## Search over biaxial strain in the (001) plane for a target density in NiPt3Si4 (Pm)

The search described below seeks the biaxial strain in the (001) plane at which NiPt3Si4 (Pm) has a density of 10.918 g/cm³, within 0.010 g/cm³, with every run done with MACE-MPA-0 in MACE. Runs are available at -1.5, -1, -0.5 and 0 % and at no other settings, which means the setting in question can only be one of these.

The initial run is made at 0 % and gives 10.836 g/cm³. It is known that stretching a crystal usually lowers its density. With the current value too low, this pointed the search toward -0.5 %, and the run there gave 10.886 g/cm³.

From a straight line through the last two runs, the target should be reached at about -0.82 %. The next run is therefore made at -1 %, the nearest setting available, and gives 10.938 g/cm³. Here the search stops short of success: the target 10.918 g/cm³ lies between the results for -1 % and -0.5 %, with no setting in between, and neither result is within the tolerance. The closer one is -1 %, at 10.938 g/cm³, and linear interpolation suggests about -0.81 %.